Selecting a crystal by elastic constant C44 from crystals that contain hafnium

The question here is which of 12 crystals that contain hafnium has an elastic constant C44 of 69 GPa, within 7 GPa. I calculated the elastic constant C44 for one candidate at a time with PET-OMAD-S in UPET 0.3.1. The formation energy of each candidate is known from earlier calculations and is listed in the following table.

\begin{tabular}{lr}
\hline
candidate & formation energy (eV/atom) \\
\hline
Hf4Mo2CN5 (P-3m1) & -1.192 \\
Hf2TiNb2N5 (I4mm) & -1.645 \\
HfTi4CN4 (R3m) & -1.762 \\
Hf2TaC2N (P3m1) & -1.205 \\
HfMoN (P3m1) & -0.894 \\
Zr3Hf3Al6C10 (P-3m1) & -0.613 \\
HfInIrRu (F-43m) & -0.578 \\
Hf2Si4Ge3C3 (P3m1) & 0.061 \\
Hf3Sn3N8 (P-6) & -0.676 \\
HfAu2 (I4/mmm) & -0.615 \\
CaHfAu2Sn4 (P4/mmm) & -0.406 \\
Zr3Hf2VN6 (P3m1) & -1.754 \\
\hline
\end{tabular}

Among crystals that contain hafnium, a higher formation energy has mostly gone with a lower elastic constant C44 in earlier results. This guided the choice of candidates.

A first calculation for Hf2TiNb2N5 gave 104 GPa. This is too high, so I turned to a crystal with a higher formation energy: Hf2TaC2N, whose formation energy is -1.205 eV/atom. It gave 196 GPa. Hf2TaC2N did not follow the expected trend, and its result lies further from the target. Factors other than the formation energy evidently play a part. To bring the value down, I chose Hf2Si4Ge3C3, whose formation energy is higher at 0.061 eV/atom. Its result was 32 GPa. From the last two results, a linear estimate pointed to a formation energy of about -0.225 eV/atom. Among the remaining candidates, CaHfAu2Sn4 was closest, with -0.406 eV/atom, and its result was 28 GPa. The result for CaHfAu2Sn4 moved away from the target, against the rule of thumb, so the formation energy is not all that counts. With the result too low, a lower formation energy was called for, and HfMoN (-0.894 eV/atom) came next, giving 68 GPa. Its value matches the target of 69 GPa within the tolerance, so this is the crystal I was looking for.